## LaInO3 (Pnma): finding the share of La replaced by Bi that gives a chosen formation energy

The task is to find the share of La replaced by Bi that gives LaInO3 (Pnma) a formation energy of -1.84 eV/atom, to within 0.06 eV/atom. The formation energy is calculated with LDA in CP2K 2026.2. The available runs are limited to 0, 25, 50, 75 and 100 %.

The search starts at 100 %, where the value is -1.51 eV/atom. The opening run sat at one end of the range of settings. Its value is too high. This leaves only the settings on one side. The search continues with 75 %, which yields -1.82 eV/atom. With this result the target is met within the tolerance. In total the search took two runs.